### Computational search for a given formation energy in crystals of three elements

r2SCAN calculations in VASP are used to identify, among 11 crystals of three elements, a crystal whose formation energy equals −3.44 eV/atom within 0.07 eV/atom. One candidate is calculated at a time.

The mean nearest-neighbour distance of each candidate, as known from earlier calculations, is listed in the following table.

| candidate | structure | mean nearest-neighbour distance (Å) |
|---|---|---|
| ScAl3O6 | R3 | 1.8830 |
| Ga4N3F3 | Cm | 1.9284 |
| Al3InSb4 | I-42m | 2.6943 |
| Ta5NbN6 | Pmm2 | 2.2243 |
| KTcO4 | I4_1/a | 1.8889 |
| NaCuAs | P6_3/mmc | 2.6009 |
| Zr4HfN5 | R-3m | 2.2732 |
| CoNiGe2 | Pmn2_1 | 2.3172 |
| Al4P3N | P-43m | 2.1237 |
| TaNbSe5 | C2/m | 2.5009 |
| Zn2AuGe | F-43m | 2.7914 |

In previous results for crystals of three elements, the mean nearest-neighbour distance and the formation energy tend to rise together, so a larger mean nearest-neighbour distance is taken to indicate a higher formation energy when candidates are selected. A value of −0.79 eV/atom is obtained for Al4P3N, the first candidate. A smaller mean nearest-neighbour distance is sought next because the value is too high, and ScAl3O6, with a mean nearest-neighbour distance of 1.8830 Å, gives −3.45 eV/atom. The target of −3.44 eV/atom is thus met by this crystal, and no further candidates were examined.